Target: a maximum zone-centre phonon frequency without LO shift of 197.6 cm⁻¹, within 8.0 cm⁻¹, among 12 crystals of space group Amm2 that contain arsenic. Candidates are calculated one at a time with PBE in the unnamed code.

Earlier calculations give the following values of volume per atom for the candidates.

\begin{tabular}{lr}
\hline
candidate & volume per atom (Å³) \\
\hline
In4SbAs2P & 30.45 \\
Al4SbAs2P & 24.37 \\
Al4AsP3 & 21.50 \\
Ga4SbAs2P & 24.53 \\
Ga4SbAsP2 & 23.73 \\
Al4As3P & 22.81 \\
SnAs2H5CI3 & 29.70 \\
Ga4AsP3 & 21.54 \\
Ga4Bi3As & 30.98 \\
Ga3InAs4 & 25.18 \\
Ga4Sb3As & 28.41 \\
In4SbAsP2 & 29.61 \\
\hline
\end{tabular}

For crystals of space group Amm2 that contain arsenic, earlier results indicate that maximum zone-centre phonon frequencies without LO shift mostly fall as volumes per atom rise. Candidates are chosen accordingly.

1. The search begins with Al4SbAs2P, which gives 379.4 cm⁻¹.
2. Too high. Next is Ga3InAs4, with the larger volume per atom of 25.18 Å³, giving 240.1 cm⁻¹.
3. Above target. Ga4Sb3As, whose volume per atom is larger at 28.41 Å³, gives 220.3 cm⁻¹.
4. A candidate with a larger volume per atom should bring the value down. The next one is SnAs2H5CI3, whose volume per atom is 29.70 Å³, and it gives 3137.6 cm⁻¹.
5. Against the rule of thumb, SnAs2H5CI3 lies further from the target. So volume per atom does not decide alone. The search goes on. A candidate with a larger volume per atom should bring the value down. The next one is Ga4Bi3As, whose volume per atom is 30.98 Å³, and it gives 201.9 cm⁻¹.

This crystal matches the target of 197.6 cm⁻¹. The search ends after five runs.